For Zn4Te2SeS (Amm2), we look for the pressure at which the lattice parameter b equals 8.052 Å to within 0.010 Å. Each run uses PBEsol in Quantum ESPRESSO. Runs are possible only at 0, 2, 4 and 6 GPa, so the answer is limited to these settings.

The first run, at 0 GPa, gives 8.199 Å. So far the result is too high. It is known that pressure usually shortens the lattice parameters. This points to 4 GPa as the next setting, which yields 8.046 Å. This is within the tolerance, so the search stops here.